### Finding the thickness of a film with (11-20) faces at which ZnSiN2 (R3m) reaches a given surface energy

Calculations with MACE-MPA-0 in MACE 0.3.16 are used to find the thickness of a film with (11-20) faces that brings the surface energy of ZnSiN2 (R3m) to 0.994 J/m², within 0.008 J/m². Calculations are available only at the following settings: 4.6, 6.1, 7.6 and 9.2 Å.

The first run, at 6.1 Å, gives 1.013 J/m². The result lies above the target, and one run cannot show which way to move. The run at 7.6 Å gives 0.993 J/m². With this value inside the tolerance, the search is complete after two runs.